Screening films with (100) faces for a wanted ionisation energy

The question is which of 11 films with (100) faces has an ionisation energy of 4.3 eV, within 0.1 eV. The ionisation energy is calculated for one candidate at a time with PBEsol in GPAW 26.7.0.

For each candidate we already have the band gap from earlier calculations:

| candidate | crystal structure | film | band gap (eV) |
|---|---|---|---|
| SrHBr(100) | P4/nmm | 10.5 Å | 3.5 |
| ScInO3(100) | C2/m | 11.5 Å | 2.1 |
| PbBrF(100) | P4/nmm | 10.4 Å | 2.7 |
| CaTiO3(100) | Pnma | 10.9 Å | 2.8 |
| Al3In2As5(100) | Imm2 | 8.3 Å | 1.1 |
| Al2GaAs3(100) | I-4m2 | 8.0 Å | 1.0 |
| In5P3N2(100) | Imm2 | 5.8 Å | 0.6 |
| HfTiO4(100) | I-4m2 | 7.8 Å | 3.0 |
| AlGaAg2As2I2(100) | C2 | 9.2 Å | 0.6 |
| Cd3Br4F2(100) | I4/mmm | 11.9 Å | 1.8 |
| Mg4ZnO5(100) | – | 13 Å, Mg at the surface | 0.2 |

Earlier results show that, for films with (100) faces, those with a larger band gap mostly have a higher ionisation energy. The choice of candidates follows this.

1. Starting with ScInO3(100), the calculated ionisation energy is 6.2 eV.
2. Too high, so the next choice is Mg4ZnO5(100), whose band gap is smaller at 0.2 eV. The result is 4.3 eV.

With this result the crystal counts as a match for 4.3 eV, and no further candidates need to be checked.